## Looking through crystals of two elements for the right density

This search goes through 11 crystals of two elements looking for a density of 8.23 g/cm³, within 0.50 g/cm³. We run HSE06 in the unnamed plane-wave code on one candidate at a time. Below is the mean atomic mass for every candidate, known before the search starts.

```
candidate    structure  mean atomic mass (u)
CuPt2           I4/mmm                151.24
CdS        zinc blende                 72.23
AgPt            P4/nmm                151.48
NbSe         NiAs type                 85.94
TiAu4             I4/m                167.15
WP2             Cmc2_1                 81.93
TaNb6           I4/mmm                105.48
Nb5Se4            I4/m                 86.71
Ge5C              Imm2                 62.53
In3Au2           P-3m1                147.68
GeSe2           P3_121                 76.86
```

For crystals of two elements, past results suggest that a higher density usually comes with a higher mean atomic mass. We pick candidates with that in mind.

We began with AgPt, whose density comes out at 15.52 g/cm³. The result is above the target, so the next pick has a lower mean atomic mass. That is Nb5Se4, with 86.71 u, and it gives 7.75 g/cm³. This crystal meets the target of 8.23 g/cm³, which completes the search.